Screening crystals that contain indium for a target band gap

We look among 14 crystals that contain indium for one with a band gap of 0.93 eV, within 0.06 eV. Each candidate is calculated separately with LDA in Quantum ESPRESSO.

Previous calculations have already given the formation energy of all candidates, summarised below.

| candidate | structure | formation energy (eV/atom) |
|---|---|---|
| Ga2InSbAs2 | P3m1 | -0.19 |
| ScGaIn4N6 | P3m1 | -0.57 |
| Sc3AlInN5 | R3m | -1.65 |
| Ga7InP8 | P3m1 | -0.36 |
| GaIn5P6 | Pm | -0.23 |
| Rb2In2Br3F3 | R3m | -2.02 |
| InAlN2 | R3m | -0.85 |
| Sc2AlIn3N6 | P31m | -1.01 |
| ScIn3N4 | Cm | -0.64 |
| YSc2In2N5 | R3m | -1.35 |
| In2BAs2P | I-4m2 | 0.10 |
| Ga2In2As3P | R3m | -0.23 |
| Al2Ga2InAs5 | R3m | -0.33 |
| ScInCS | P3m1 | -0.35 |

Earlier results for crystals that contain indium show that those with a higher formation energy mostly have a smaller band gap. We use this to decide which candidate to try next.

The first calculation, for Ga2InSbAs2, gives 0.00 eV. As the value falls short of the target, the next candidate is chosen with a lower formation energy. This is Sc2AlIn3N6 (-1.01 eV/atom), which yields 1.56 eV. A straight line through the last two results puts the target at a formation energy of about -0.68 eV/atom. Of the crystals left, ScIn3N4 comes nearest (-0.64 eV/atom), and it gives 0.83 eV. The result is below target, so InAlN2, with a lower formation energy of -0.85 eV/atom, is next. It gives 0.91 eV. This crystal matches the target of 0.93 eV, and the search ends after four runs.